Target: a lattice parameter a of 8.3940 Å, within 0.0800 Å, among 10 crystals with the spinel structure. Each candidate is calculated separately with PBEsol in SIESTA 5.4.2. Candidates and their known mean atomic mass:

| candidate | mean atomic mass (u) |
|---|---|
| Mg2TiO4 | 22.92 |
| Lu2HgS4 | 96.97 |
| Y2ZnS4 | 53.06 |
| Mn2ZnTe4 | 97.95 |
| Mn2ZnSe4 | 70.16 |
| ZnIn2O4 | 51.29 |
| Co2PdS4 | 50.36 |
| Mn2ZnS4 | 43.36 |
| In2CdO4 | 58.01 |
| Rb2WO4 | 59.82 |

Earlier results for crystals with the spinel structure show that those with a higher mean atomic mass mostly have a larger lattice parameter a. This guides the choice of candidates.

Rb2WO4 is taken first. Result: 10.2855 Å. The result is too high. Mg2TiO4, with a lower mean atomic mass of 22.92 u, follows and gives 8.4120 Å. This crystal satisfies the tolerance for the target value 8.3940 Å, which ends the search after two runs.